**Films with (100) faces screened for a given minimum direct gap**

This search went through 12 films with (100) faces to find one with a minimum direct gap of 2.015 eV, within 0.100 eV, with the minimum direct gap obtained for each candidate in turn from PBEsol calculations in Quantum ESPRESSO. The table below gives the mean nearest-neighbour distance for each candidate, taken from calculations made earlier.

| candidate | crystal structure | film | mean nearest-neighbour distance (Å) |
|---|---|---|---|
| K5Sr2As3(100) | I4/mmm | 10.8 Å | 3.22 |
| BaZrS3(100) | Pnma | 3.5 Å | 2.56 |
| Al2BSbAs2(100) | Imm2 | 3.9 Å | 2.19 |
| CsRbO2(100) | Imm2 | 4.2 Å | 2.08 |
| BaSrZr2O6(100) | I-42m | 11.6 Å | 2.14 |
| NbAlO4(100) | C2/m | 11.6 Å | 1.86 |
| ZrTiO4(100) | Pmn2_1 | 5.8 Å | 1.84 |
| HfTiO4(100) | C2/m | 10.0 Å | 1.96 |
| LiGaO2(100) | Pna2_1 | 10.8 Å | 1.83 |
| HfSnO4(100) | Cmmm | 16.9 Å | 2.03 |
| ZnCdO2(100) | Pmn2_1 | 10.2 Å | 1.98 |
| Cd5TeSe2S2(100) | I-4m2 | 4.3 Å | 2.52 |

We used a trend seen in earlier results for films with (100) faces: a larger mean nearest-neighbour distance mostly went with a smaller minimum direct gap.

First, ZnCdO2(100) was calculated, giving a minimum direct gap of 0.691 eV. The value fell short of the target, so the search turned to a crystal with a smaller mean nearest-neighbour distance, LiGaO2(100) at 1.83 Å. The result was 1.998 eV. With this result close enough to 2.015 eV, the search among the crystals was complete.